Calculations with PET-OMAD-S, performed in UPET, are used to find the share of Te replaced by S at which LaTe (rock salt) has a volume per atom of 30.0 Å³, allowing a deviation of 0.4 Å³. Calculations are available only at the settings 0, 33.3, 66.7 and 100 %.

The search begins at 66.7 %, where the result is 27.4 Å³.

This is too low. A single run does not show which way the setting should move, so a second run is made at 33.3 %. It gives 30.0 Å³. That result is within the tolerance, and the search is complete after two runs.